To identify a crystal with an electron affinity of 2.3 eV (tolerance 0.1 eV) among 12 films with (110) faces, candidates were calculated sequentially with PBE+D3(BJ) in GPAW. Geometry relaxation had been carried out with PBEsol and was not repeated here. Values of band gap for each candidate, from earlier calculations, are listed below.

<table>
<tr><th>candidate</th><th>crystal structure</th><th>film</th><th>band gap (eV)</th></tr>
<tr><td>AlN(110)</td><td>rock salt</td><td>8.6 Å</td><td>1.051</td></tr>
<tr><td>ZnSe(110)</td><td>–</td><td>12 Å, Se at the surface</td><td>1.787</td></tr>
<tr><td>GeO2(110)</td><td>rutile</td><td>12.5 Å</td><td>1.378</td></tr>
<tr><td>CsKS(110)</td><td>half-Heusler</td><td>13.7 Å</td><td>1.744</td></tr>
<tr><td>GaP(110)</td><td>zinc blende</td><td>7.7 Å</td><td>1.270</td></tr>
<tr><td>ZnBeO2(110)</td><td>I-42d</td><td>9.0 Å</td><td>2.779</td></tr>
<tr><td>InP(110)</td><td>zinc blende</td><td>12.5 Å</td><td>1.132</td></tr>
<tr><td>AlSb(110)</td><td>zinc blende</td><td>4.4 Å</td><td>1.430</td></tr>
<tr><td>NaI(110)</td><td>rock salt</td><td>4.5 Å</td><td>3.474</td></tr>
<tr><td>InCuSe2(110)</td><td>I-42d</td><td>8.2 Å</td><td>0.681</td></tr>
<tr><td>BeSe(110)</td><td>zinc blende</td><td>10.9 Å</td><td>2.332</td></tr>
<tr><td>C(110)</td><td>diamond</td><td>7.5 Å, H-capped</td><td>2.152</td></tr>
</table>

Earlier results for films with (110) faces show that those with a larger band gap mostly have a smaller electron affinity. This guides the choice of candidates.

ZnSe(110) is calculated first and gives 3.9 eV.

Too high. Moving to a larger band gap, the next run is BeSe(110) (band gap 2.332 eV), with a result of 3.6 eV.

The result exceeds the target. The next candidate has a larger band gap: ZnBeO2(110) (2.779 eV), which gives 3.5 eV.

Above target. Next is NaI(110), with a larger band gap (3.474 eV). Result: 2.3 eV.

This is the required crystal. The search is complete after four runs.